The question here is which biaxial strain in the (110) plane gives TaCo3 (Cu3Au type) an in-plane stress of 7.9 GPa, within 0.8 GPa, and we settled it with PBEsol calculations in VASP 6.6.1. Calculations are available only at -1.5, -0.75, +0.75 and +1.5 %, so the answer is limited to these settings.

The search began at +0.75 %, where the value is 4.0 GPa.

It is known that more stretching needs more tensile stress. As the value so far is too low, the search turned to +1.5 %, where the result was 7.9 GPa.

With this the target of 7.9 GPa is met within the tolerance, and the search is complete.